Finding the strain along [0001] under uniaxial stress that gives AlBP2 (R3m) a chosen band gap

Runs with PBEsol in GPAW 26.7.0 are used to find the strain along [0001] under uniaxial stress that brings the band gap of AlBP2 (R3m) to 0.208 eV, within 0.010 eV. Calculations are available only at -0.8, 0, +0.8 and +1.6 %.

Starting at 0 %, the value is 0.341 eV. The value is too high. With one run the direction is unknown, so a second is made at +0.8 %, giving 0.275 eV. Through the last two results, a straight line meets the target at about +1.61 %, so the next run is at +1.6 %. It gives 0.207 eV. The search therefore ends, since the result is within the tolerance.